This record addresses the following question: at which biaxial strain in the (001) plane does the density of NaNbO3 (Cmcm) reach 4.855 g/cm³, within 0.020 g/cm³? The answer is determined by calculations with PET-MAD-S 1.6 in UPET. Results exist for the settings -4.5, -3, -1.5 and 0 % only. Intermediate settings were not computed.

A first calculation at 0 % gives 4.619 g/cm³.

As stretching a crystal usually lowers its density, and the value obtained so far was too low, the search continued with -3 %. The result was 4.843 g/cm³. This value lies within the tolerance of the target, and the search stops after two runs.